Goal: find the strain along [100] under uniaxial stress that brings the minimum direct gap of HfSnO4 (Cmmm) to 2.090 eV, give or take 0.009 eV. Method: PBE, code: VASP 6.6.1. Runs are possible only at 0, +1, +2 and +3 %.

We start at 0 % and get 2.152 eV. The first run sat at one end of the available range and came out too high, so only settings on one side remain. The next run uses +2 % and gives 2.027 eV. Drawing a straight line through the last two points puts the target near +1.0 %. So we go to +1 %, which gives 2.089 eV. That meets the target of 2.090 eV within the tolerance, so no further runs are needed.